## Films with (100) faces that contain oxygen selected by ionisation energy

Calculations with HSE06@PBE in GPAW, carried out for one candidate at a time, are used to find which of 12 films with (100) faces that contain oxygen has an ionisation energy of 6.315 eV within 0.200 eV. All structures had been relaxed with PBEsol prior to the calculations reported here. The band gap of every candidate is known from earlier calculations and is given in the following table.

| candidate | crystal structure | film | band gap (eV) |
|---|---|---|---|
| AlPO4(100) | I-4 | 7.6 Å | 5.60 |
| BeO(100) | P4_2/mnm | 11.5 Å | 7.39 |
| SiO2(100) | rutile | 18.9 Å | 6.67 |
| ZrO2(100) | P4_2/nmc | 9.0 Å | 4.90 |
| CsRbO2(100) | Imm2 | 4.2 Å | 2.42 |
| TaBO4(100) | I4_1/amd | 9.3 Å | 4.91 |
| SnSiO4(100) | Pmn2_1 | 8.9 Å | 2.23 |
| Li2CdSiO4(100) | C2/m | 14.4 Å | 3.17 |
| LaTaO4(100) | I-4m2 | 4.0 Å | 5.78 |
| Al2O3(100) | C2/m | 5.8 Å | 6.04 |
| HfSiO4(100) | Pmn2_1 | 8.9 Å | 4.91 |
| Y2O3(100) | – | 11 Å, O at the surface | 5.00 |

Among films with (100) faces that contain oxygen, a larger band gap has in earlier results mostly gone together with a higher ionisation energy, and the selection follows this relation. Li2CdSiO4(100) is taken first and gives 3.971 eV. A result below the target calls for a crystal with a larger band gap. The next candidate, Y2O3(100) (5.00 eV), gives 6.386 eV. This crystal thus meets the target of 6.315 eV within the tolerance and ends the search after two runs.